At which biaxial strain in the (001) plane does the density of Ba2ZrTiO6 (Amm2) reach 6.382 g/cm³, within 0.020 g/cm³? Calculations with PBEsol in the unnamed code answer this. Calculations are available only at the following settings: -3, -1.5, 0, +1.5 and +3 %.

A first run at 0 % yields 6.134 g/cm³. The value so far is too low. Since stretching a crystal usually lowers its density, the next setting should lie on the side this indicates, so we try -3 %. It gives 6.373 g/cm³. This is within the tolerance of the target, so the search ends here.